Using PET-OMat-S in UPET, we calculate the elastic constant C13 of 10 crystals of three elements in sequence until one reaches 91 GPa within 4 GPa.

The table lists the volume per atom for every candidate, taken from previous calculations.

| candidate | structure | volume per atom (Å³) |
|---|---|---|
| NbMoSi | P-62m | 15.59 |
| Mg2TeSe | P-6m2 | 23.86 |
| HfWB | P3m1 | 14.84 |
| FeCoPt | P3m1 | 13.09 |
| CuPd2Sn | P-6m2 | 18.33 |
| GaInAs2 | P3m1 | 26.77 |
| BaZn2Ga2 | P4/nmm | 22.87 |
| CoAuSn2 | P-3m1 | 19.87 |
| Si3SnC4 | P3m1 | 11.90 |
| LiBiTe2 | I4_1/amd | 30.16 |

The choice of the next candidate follows a trend seen in earlier results for crystals of three elements: a larger volume per atom mostly accompanies a lower elastic constant C13.

1. The search begins with BaZn2Ga2. Its calculated elastic constant C13 is 31 GPa.
2. The value is too low. Next comes HfWB, with a smaller volume per atom of 14.84 Å³, giving 116 GPa.
3. From a straight line through the latest two points, the target corresponds to a volume per atom of about 17.20 Å³. We calculate CuPd2Sn (18.33 Å³), the closest match, and obtain 90 GPa.

With the target of 91 GPa met, this crystal is the one sought, found after three runs.